### A wanted maximum atomic spin moment sought among crystals of two elements

The search concerns 11 crystals of two elements, of which one with a maximum atomic spin moment of 0.775 μB (within 0.090 μB) is wanted. Each maximum atomic spin moment is calculated separately with PBEsol in Quantum ESPRESSO. Prior to these calculations, the structures had been relaxed with PBE. The table below lists the density of states near the Fermi level of the candidates as known from earlier calculations.

```
candidate   structure  DOS within 0.2 eV of the Fermi level (states/eV per atom)
FeNi3           P-6m2                                                       1.21
FePd           P4/mmm                                                       0.70
FeCo        CsCl type                                                       0.64
Ni2Pt            C2/m                                                       1.61
FeNi3      Cu3Au type                                                       0.72
CoAg            P-3m1                                                       0.59
Fe3Co5           Pmm2                                                       0.87
Mn3Ga           Fm-3m                                                       1.37
MnFe2            Fmmm                                                       1.16
NiAg             R-3m                                                       1.09
CoRh          WC type                                                       1.07
```

The choice is guided by earlier results for crystals of two elements, in which those with a higher density of states near the Fermi level mostly have a smaller maximum atomic spin moment. The first candidate is FePd, for which a maximum atomic spin moment of 3.035 μB is obtained. Too high a value is obtained, so the search moves to a higher density of states near the Fermi level. For Ni2Pt, with 1.61 states/eV per atom, the result is 0.795 μB. The target is met by this crystal, so no further candidates are examined.